The strain along [11-20] under uniaxial stress required for a given volume per atom of YAuO2 (P6_3/mmc)

For YAuO2 (P6_3/mmc), the strain along [11-20] under uniaxial stress is sought at which the volume per atom equals 15.986 Å³, within 0.020 Å³. Calculations with PET-OMAD-S+D3(BJ), carried out in UPET, provide the answer. The available settings are restricted to -3, -1.5, 0, +1.5 and +3 %, and no intermediate values can be computed.

The first run, at -1.5 %, gives 15.651 Å³. The next run uses +1.5 % and gives 15.912 Å³. This setting was chosen because the value so far was too low, and stretching a crystal usually gives it more volume.

On a linear estimate from the preceding two runs, the target should be met near +2.4 %. The next run is at +3 %, the nearest setting available, and gives 16.031 Å³. The search ends without a setting that satisfies the tolerance. The closest result, 16.031 Å³, belongs to +3 %. The target of 15.986 Å³ lies between the results for +1.5 % and +3 %, and a straight line between them meets it at about +2.4 %.